## Screening crystals that contain niobium for minimum direct gap

Which of 9 crystals that contain niobium has a minimum direct gap of 1.293 eV, to within 0.080 eV? The minimum direct gap is obtained candidate by candidate from WC calculations in Elk. The geometries used here come from an earlier relaxation with PBEsol.

The mean atomic mass of each candidate is already known and is listed below.

| candidate | structure | mean atomic mass (u) |
|---|---|---|
| NbAlO4 | P-4m2 | 30.6 |
| NbCoPb | half-Heusler | 119.7 |
| KNbO3 | R3m | 36.0 |
| NbAg3S4 | P-43m | 68.1 |
| NbCu3S4 | P-43m | 51.5 |
| NbN | I4_1md | 53.5 |
| Li3NbS4 | P-43m | 30.2 |
| LaNbO4 | P-4m2 | 49.3 |
| NaNbO3 | R3m | 32.8 |

The choice of candidates rests on a trend seen in earlier results for crystals that contain niobium, where a higher mean atomic mass mostly comes with a smaller minimum direct gap. NbCu3S4 is taken first and gives 2.092 eV. This is too high, so a crystal with a higher mean atomic mass is taken next: NbAg3S4, whose mean atomic mass is 68.1 u. It gives 1.988 eV. A result above the target calls for a crystal with a higher mean atomic mass. The next candidate, NbCoPb (119.7 u), gives 1.297 eV. The result matches the target of 1.293 eV within the tolerance, so this is the crystal that was looked for.